This search goes through 12 crystals that contain boron to find one with a minimum direct gap of 1.1 eV, within 0.2 eV. The minimum direct gap is calculated for one candidate at a time, using RPBE in VASP. Here is the mean nearest-neighbour distance of each candidate, taken from earlier calculations.

\begin{tabular}{lrr}
\hline
candidate & structure & mean nearest-neighbour distance (Å) \\
\hline
GaBSbP & P3m1 & 2.1812 \\
AlBN2 & P3m1 & 1.6578 \\
Ga3BAs4 & P-43m & 2.3055 \\
AlBN2 & P-4m2 & 1.7123 \\
B2SbAs & R3m & 2.1483 \\
B2PN & P3m1 & 1.7093 \\
Al2BN3 & I-4m2 & 1.7845 \\
AlBN2 & Cm & 1.6799 \\
AlBAs2 & P3m1 & 2.2184 \\
Al2BP3 & I-4m2 & 2.2306 \\
B2PN & P-4m2 & 1.7510 \\
AlBAsN & R3m & 1.8133 \\
\hline
\end{tabular}

Among crystals that contain boron, a larger mean nearest-neighbour distance has mostly gone together with a smaller minimum direct gap in earlier results, which helps guide the choice here.

The first candidate is AlBAs2, and its minimum direct gap comes out as 0.2 eV. That is too low, so we pick a crystal with a smaller mean nearest-neighbour distance next: B2SbAs, whose mean nearest-neighbour distance is 2.1483 Å. It gives 1.2 eV. This is close enough to the target of 1.1 eV, so the search ends with this crystal after two runs.